We search for the strain along [0001] under uniaxial stress that brings the transverse strain of AlBiO3 (R3c) to 0.153 % ± 0.030 %, using PBEsol in GPAW. Only -2.4, -1.2, +1.2 and +2.4 % can be used as settings for the runs.

The search begins at +1.2 %, with a result of -0.140 %. Because a crystal that is stretched in one direction usually shrinks across it, a value that is too low points to -2.4 % as the next setting. That run gives 0.321 %.

By a linear estimate, the target lies at about -1.1 %. The next run uses -1.2 %, the nearest available, and gives 0.151 %. That matches the target of 0.153 % within the tolerance, and the search stops here.